Target: a density of 10.1 g/cm³, within 0.3 g/cm³, among 13 crystals of space group P-3m1. Candidates are calculated sequentially with PBE in VASP 6.6.1. Below, the candidates are listed together with their mean atomic mass, which is known beforehand.

\begin{tabular}{lr}
\hline
candidate & mean atomic mass (u) \\
\hline
ZrNb2N3 & 53 \\
Hf4CS2N & 101 \\
K3AgSe2O8 & 37 \\
Hg2PbSe2S & 133 \\
Cu2SiSnO4 & 42 \\
Co6AgIr & 82 \\
Fe5Pt & 79 \\
NbMnAs2 & 74 \\
CoRu4 & 93 \\
TaWN2 & 98 \\
SrCd2As2 & 92 \\
Ni2Ru3 & 84 \\
AgAuPd6Sn4 & 118 \\
\hline
\end{tabular}

The search draws on a trend seen in earlier results for crystals of space group P-3m1, where a higher mean atomic mass mostly comes with a higher density.

The calculation for Cu2SiSnO4, the first candidate, yields a density of 5.3 g/cm³.

Too low. The next choice is Ni2Ru3, whose mean atomic mass of 84 u is higher, and it yields 10.1 g/cm³.

The value is close enough to 10.1 g/cm³, so this is the crystal required.